### Target longitudinal speed of sound within a set of crystals that contain antimony

This section searches 15 crystals that contain antimony for one with a longitudinal speed of sound of 6.731 km/s within 0.100 km/s. Each candidate's longitudinal speed of sound is calculated in turn with MACE-MPA-0, using MACE. For each candidate, the mean atomic mass is available in advance, as follows.

```
candidate	mean atomic mass (u)
Fe2Co4SiSb (R-3m)	62
Hf4CoIr3Sb4 (P-43m)	153
Al2SbAs (Pmn2_1)	63
GaIn2B2Sb5 (Imm2)	93
Cd2Ge2Sb3P (C2)	96
Al2In4Sb3As3 (C2)	92
Ga2SbAs (P-4m2)	84
Ag6SbPTe6 (R3m)	112
In6Sb5As (Cm)	114
In4BiSbP2 (R3m)	106
CrPtSb2 (P-3m1)	123
KSrNbSbO6 (F-43m)	44
NaSbO2 (C2/c)	44
Ga4SbAs2P (Pmm2)	73
MgSb2O6 (Cmmm)	40
```

Among crystals that contain antimony, a higher mean atomic mass has mostly gone with a lower longitudinal speed of sound in earlier results. This trend is used to choose which candidate to try. A first calculation, for Ga2SbAs, returns 4.093 km/s. Since the result is below the target, MgSb2O6 is chosen next for its lower mean atomic mass of 40 u. Its result is 6.759 km/s. That matches the target of 6.731 km/s to within tolerance, so this crystal is the one sought, found after two runs.